**Screening crystals of space group P4/mmm for a set value of formation energy**

We look for a crystal among 12 crystals of space group P4/mmm with a formation energy of -2.50 eV/atom, to within 0.09 eV/atom. Each run covers one candidate, with MACE-MPA-0 in MACE.

The mean nearest-neighbour distance of each candidate is known from earlier calculations:

| candidate | mean nearest-neighbour distance (Å) |
|---|---|
| HfRuPb2O6 | 2.1854 |
| SrHfZn2 | 2.9975 |
| CoWSi2 | 2.4616 |
| TaAlSn2O6 | 2.0901 |
| ZrZn4Bi2P2 | 2.5718 |
| KRu2BiO6 | 2.1355 |
| NiPt6Si | 2.7356 |
| Mn6ZnAlC2 | 2.0821 |
| Ba3ZnP2Te | 2.8665 |
| Cs2TaNbO6 | 2.2499 |
| Mg2NiAu | 2.7628 |
| HfAl2GeO6 | 1.9786 |

Among crystals of space group P4/mmm, a larger mean nearest-neighbour distance has mostly gone with a higher formation energy in earlier results, and the choice follows this.

The first calculation, for Ba3ZnP2Te, gives -1.09 eV/atom.

Above target. The next candidate, CoWSi2, has a smaller mean nearest-neighbour distance of 2.4616 Å and gives -0.15 eV/atom.

The result for CoWSi2 moved away from the target, against the rule of thumb, so mean nearest-neighbour distance is not all that counts. The search continues. Since the value is too high, we pick HfAl2GeO6, whose mean nearest-neighbour distance is smaller at 1.9786 Å. The result is -2.50 eV/atom.

This is the crystal that was looked for, and the search ends.